Aim: among 8 crystals that contain aluminium, find one with a minimum direct gap of 3.4 eV, within 0.1 eV. Candidates are calculated one by one with PBEsol in the unnamed plane-wave code. Formation energy of each candidate, from earlier calculations:

| candidate | structure | formation energy (eV/atom) |
|---|---|---|
| Al4Sb3As | P-43m | -0.1791 |
| CaAl4As4Se | R3m | -0.6270 |
| La2LuAlO6 | Pm | -3.3202 |
| AlIn2As3 | P3m1 | -0.2544 |
| AlGaCu2O4 | P-3m1 | -1.7369 |
| Al2Ga3InAs4P2 | P1 | -0.3506 |
| ZnAlNO | Pmc2_1 | -1.5326 |
| Al4GaIn7N12 | P3m1 | -0.4341 |

Earlier results for crystals that contain aluminium show that a higher formation energy mostly goes with a smaller minimum direct gap. This guides the choice of the next candidate.

For AlIn2As3, calculated first, the result is 0.2 eV. Being below the target, this result points to a crystal with a lower formation energy. AlGaCu2O4, whose formation energy is -1.7369 eV/atom, gives 2.1 eV. Since the value is below the target, La2LuAlO6 follows, with its lower formation energy of -3.3202 eV/atom. It gives 3.4 eV. This crystal meets the target within tolerance, found after three runs. End of search.